The study seeks the pressure at which InCuI4 (C2/m) has a lattice parameter b of 3.985 Å, within 0.010 Å. We run rev-vdW-DF2 in Quantum ESPRESSO to find it. Runs are available at 0, 2, 4 and 8 GPa and at no other setting.

At 2 GPa, the first calculation yields 4.050 Å. With the value too high, the study turns to the side that the physics favours, because pressure usually shortens the lattice parameters. It runs 4 GPa and obtains 3.981 Å. With this the search reaches 3.985 Å within the tolerance and stops.